There are 10 crystals that contain boron to choose from, and the goal is an effective hole mass of 2.0 mₑ within 0.1 mₑ. Candidates are calculated in turn with rev-vdW-DF2 in Quantum ESPRESSO.

Here is the band gap of each candidate, taken from earlier calculations:

| candidate | structure | band gap (eV) |
|---|---|---|
| YGa2BN4 | P3m1 | 1.29 |
| AlBP2 | Pmm2 | 0.49 |
| AlB3PN3 | Imm2 | 1.16 |
| Ga2B2AsN3 | P-6m2 | 0.71 |
| GaBP2 | P-6m2 | 0.84 |
| Ga2B2AsN3 | Pmm2 | 1.20 |
| ScB7N8 | Cmm2 | 1.68 |
| B2SeC | R3m | 0.60 |
| AlB3AsN3 | Imm2 | 1.04 |
| AlB3SbN3 | Imm2 | 0.73 |

Among crystals that contain boron, a larger band gap has mostly gone with a larger effective hole mass in earlier results, so the next candidate is chosen accordingly.

I started with GaBP2 and got an effective hole mass of 0.6 mₑ. The last result lies below the target. Going to a larger band gap, the choice is ScB7N8 with 1.68 eV, giving 2.0 mₑ. The value is acceptably close to 2.0 mₑ, which makes this crystal the answer.